This entry records a search among 11 crystals of four elements for one with a mean nearest-neighbour distance of 1.9611 Å, to within 0.0300 Å. Candidates are calculated one after another using PBE in VASP.

For all candidates, the mean atomic mass is available in advance. The values are as follows.

```
candidate     structure  mean atomic mass (u)
BaCaTi2O6          Amm2                    37
Cu3AuSO             R3m                    73
Li4H3ClO3        P2_1/m                    10
Al3Ga3Sb4As2         Pc                    77
HfSi4GeC6          P3m1                    36
KAuSeO6            P312                    46
Hg2PbSeS2          P3m1                   125
Zn6TeSO4             Cm                    51
CaRu2PbO6          Imm2                    55
BaCaZnN2           Cmcm                    54
Ni2PtRuSi4           Pm                    66
```

Among crystals of four elements, a higher mean atomic mass has in earlier results mostly gone with a larger mean nearest-neighbour distance, and the selection is made accordingly. First, CaRu2PbO6 was calculated, giving 2.0873 Å. The result exceeds the target. The next candidate is therefore KAuSeO6, whose mean atomic mass is lower at 46 u. Its result was 1.9623 Å. The result matches the target of 1.9611 Å, so this is the crystal that was looked for. The search took two runs.